Selecting among crystals of space group I-4 by band gap

This section records a search among 11 crystals of space group I-4 for one with a band gap of 3.194 eV, with a tolerance of 0.100 eV. Candidates are calculated one after another with PBEsol using CP2K. Earlier calculations provide the mean nearest-neighbour distance of every candidate, as listed in the following table.

```
candidate,mean nearest-neighbour distance (Å)
Al4GaAs5,2.4779
Al2HgS4,2.3140
TlGe2SbN4,2.0491
WMoPb2O8,1.9296
TlGe2BiN4,2.0624
AlInCu2Te4,2.6161
TlGe2AsN4,2.0220
LiCuHgPbTe4,2.6658
Al4GaN5,1.9074
ZnCu2GeTe4,2.5786
ZrHfTi2O8,1.8981
```

Previous work on crystals of space group I-4 shows that a larger mean nearest-neighbour distance usually goes with a smaller band gap. Within crystals of space group I-4, this serves as a guide when choosing which candidate to calculate.

Beginning with TlGe2AsN4, the result is 0.000 eV. Since the result falls short of the target, ZrHfTi2O8 is chosen next for its smaller mean nearest-neighbour distance of 1.8981 Å. Its value is 3.155 eV. This crystal matches the target within the tolerance and is the one sought.